# Finding the share of As replaced by P that gives InAs (zinc blende) a set lattice parameter a

We look for the share of As replaced by P that brings the lattice parameter a of InAs (zinc blende) to 5.96 Å, to within 0.01 Å, with r2SCAN calculations run in the unnamed code. No setting other than 0, 25, 50, 75 and 100 % can be run.

The first run, at 100 %, gives 5.91 Å. The first run used an end setting of the range and its result was too low, so only settings on one side remain. The next is 50 %, which gives 6.01 Å.

A straight line through the last two results points to roughly 75 %. We take 75 %, the nearest setting available, and get 5.96 Å. That meets the target 5.96 Å within the tolerance. Search complete after three runs.